Selection of a crystal of prescribed formation energy from crystals that contain tantalum

We search 9 crystals that contain tantalum for one with a formation energy of -0.66 eV/atom within 0.03 eV/atom, calculating formation energy with PBE in CP2K for one candidate at a time. The candidates and their known mean atomic mass:

| candidate | mean atomic mass (u) |
|---|---|
| Ta2CoCuSn2 (P3m1) | 120 |
| TaNiO4 (Cmmm) | 51 |
| TaWMo2P4 (Cm) | 85 |
| Ta3VMoC5 (R3m) | 75 |
| TiTa2VC4 (P2/m) | 64 |
| TaAlRu2 (P4/mmm) | 103 |
| Ti2TaPd3Ge3 (Amm2) | 90 |
| Ta2VN3 (P-62m) | 76 |
| TaNbP2 (P-6) | 84 |

For crystals that contain tantalum, a higher formation energy is mostly found together with a higher mean atomic mass, according to earlier results. Candidates are chosen accordingly.

Starting with Ta2VN3, the formation energy is -1.26 eV/atom. The last value lies below the target. Moving to a higher mean atomic mass, Ti2TaPd3Ge3 (90 u) is calculated, and -0.55 eV/atom is obtained. The last two points, taken as linear, give a mean atomic mass of about 88 u for the target. The nearest remaining candidate, TaWMo2P4 with 85 u, gives -0.67 eV/atom. The target of -0.66 eV/atom is met by TaWMo2P4, with -0.67 eV/atom, after three runs in total.